We want the biaxial strain in the (001) plane at which TaVMoSi6 (P2) has a density of 6.459 g/cm³, give or take 0.020 g/cm³, and find it with PET-OMat-S in UPET. Only the settings -2.4, -1.2, 0, +1.2 and +2.4 % are available for runs.

Starting at 0 %, the result is 6.682 g/cm³. The current value is too high. It is known that stretching a crystal usually lowers its density, so +2.4 % is the sensible next step. The run at +2.4 % gives 6.446 g/cm³.

This meets the target of 6.459 g/cm³ within the tolerance, so no further runs are needed. Between the runs, the value would be exactly 6.459 g/cm³ at about +2.27 %, by interpolation.